For NbCo3 (Cu3Au type), the biaxial strain in the (001) plane that gives a minimum optical phonon frequency of 172.44 cm⁻¹, within 0.50 cm⁻¹, is sought with PBE calculations in VASP. The search is limited to runs at -3, -2, -1 and 0 %.

Run one: 0 %, with 183.58 cm⁻¹.

The first run used the extreme setting and gave a value that is too high, so only settings on one side remain. The next is −1 %, which gives 181.00 cm⁻¹.

Right direction, too short a step. The next run, at −2 %, gives 177.27 cm⁻¹.

A linear estimate from the last two runs puts the target near −3.3 %. The closest setting, −3 %, yields 172.62 cm⁻¹.

With 172.62 cm⁻¹ at −3 %, the target of 172.44 cm⁻¹ is met after four runs.